Calculations with VASP 6.6.1, using PBE, are performed candidate by candidate in order to find which of 9 crystals of space group Fd-3m has a formation energy of −0.2834 eV/atom, within 0.0500 eV/atom. Earlier calculations give the mean nearest-neighbour distance of each candidate, as listed in the table below.

| candidate | mean nearest-neighbour distance (Å) |
|---|---|
| Ta2Cd2O7 | 2.0653 |
| MnO2 | 1.9221 |
| Hg2Ir2O7 | 2.0431 |
| AgSbO3 | 2.1210 |
| LiGa | 2.7081 |
| TiS2 | 2.4326 |
| NaAu | 2.9884 |
| KTe2O6 | 2.1307 |
| CsW2S6 | 2.5444 |

Which candidate to try is decided with reference to crystals of space group Fd-3m, for which earlier work shows that a larger mean nearest-neighbour distance is mostly accompanied by a higher formation energy.

1. The first candidate is CsW2S6, whose formation energy comes out at −0.4356 eV/atom.
2. To raise the result, a candidate with a larger mean nearest-neighbour distance is needed, and LiGa (2.7081 Å) is calculated next, giving −0.3299 eV/atom.

This is the crystal that was sought, and the search ends after two runs.